The task: find, among 9 crystals of space group P1, a crystal whose formation energy equals -0.594 eV/atom to within 0.060 eV/atom. PBE calculations in SIESTA handle one candidate at a time.

For each candidate, the table gives the volume per atom known from earlier calculations.

| candidate | volume per atom (Å³) |
|---|---|
| AlGaIn2Se3S3 | 22.8 |
| AlGaIn2Se4S2 | 23.4 |
| Mg3ZnSi2Ge2N8 | 11.5 |
| SiGeSnO6 | 14.7 |
| AlIn5SbAs3P2 | 28.9 |
| MgSi2Ge2Sn3N8 | 13.5 |
| AlIn5SbAs3N2 | 24.6 |
| Mg3CdSi2Ge2N8 | 12.0 |
| HfTiW2O8 | 10.8 |

We let earlier results guide the choice: for crystals of space group P1, the formation energy is mostly higher where the volume per atom is larger. The search begins with AlIn5SbAs3P2 and obtains -0.258 eV/atom. We need a smaller volume per atom and take AlIn5SbAs3N2, with 24.6 Å³. It returns -0.105 eV/atom. The rule of thumb fails for AlIn5SbAs3N2: its result moves away from the target. The volume per atom is not all that counts, and the search continues. We need a smaller volume per atom and take AlGaIn2Se3S3, with 22.8 Å³. It returns -0.618 eV/atom. This meets the target -0.594 eV/atom, so this crystal is the one we look for. The search ends after three runs.